**Target strain normal to the plane of Fe7Co (Im-3m) by varying the biaxial strain in the (001) plane**

Question: which biaxial strain in the (001) plane gives Fe7Co (Im-3m) a strain normal to the plane of 1.962 %, to within 0.300 %? Runs with LAMMPS 22 Jul 2025 at the EAM level settle it. Runs are available only at -2, -1, +1 and +2 %.

The run at +1 % comes first and gives -1.285 %. So far the result is too low, and a crystal that is stretched in a plane usually gets thinner across it. The search therefore moves to -1 %, with 1.286 %. The last step went the right way but not far enough, so the next run is at -2 %. It gives 2.598 %. Neither -2 % nor -1 %, which are neighbours among the available settings, gives a result within tolerance, although 1.962 % lies between the two. The nearest result is 2.598 %, from -2 %. Interpolating linearly gives about -1.5 %.